# A worked example: the band gap of HfNiGe (half-Heusler) as a function of the biaxial strain in the (001) plane

In this example, the question is at which biaxial strain in the (001) plane the band gap of HfNiGe (half-Heusler) reaches 0.69 eV, within 0.01 eV. To answer it, we run calculations with r2SCAN in GPAW 26.7.0. Before you choose, check which settings are available. The calculations exist only for -3.6, -2.4, -1.2 and 0 %.

To begin, a run at 0 % yields 0.72 eV.

With the first run at the end of the range and its value too high, the settings on one side are all that is left. The run with −1.2 % gives 0.68 eV.

That is within the tolerance of the target, so the search is finished.